**Looking for a target Grüneisen parameter among crystals that contain aluminium**

Take 10 crystals that contain aluminium. We're looking for a Grüneisen parameter of 1.86, to within 0.04. We compute one candidate at a time, with PET-OMAD-S in UPET. The table below shows the bulk modulus for each candidate. We have these from earlier calculations.

```
candidate,structure,bulk modulus (GPa)
YAl,CsCl type,60.6
LiAl2Pt,Heusler,120.9
HfAlPd2,Heusler,158.1
Al2Cu,antifluorite,99.0
Sc2AlN3,I4/mmm,208.0
AlIn3As4,P-43m,57.0
LiAl2Ru,Heusler,117.7
Al8Ru3Os,Immm,171.4
BaAlGeH,P3m1,46.9
HfAlCu2,Heusler,133.4
```

Earlier results on crystals that contain aluminium tell us something. Bulk moduli and Grüneisen parameters mostly rise together there. A higher bulk modulus points to a larger Grüneisen parameter. That guides the search.

First candidate: LiAl2Ru. Result: 1.56.

Below target. Next is HfAlPd2, whose bulk modulus is higher, at 158.1 GPa. We get 2.56.

A linear estimate from the last two results says: bulk modulus near 129.8 GPa. The nearest candidate left is HfAlCu2, with 133.4 GPa. Result: 1.85.

This crystal fits. The search ends here.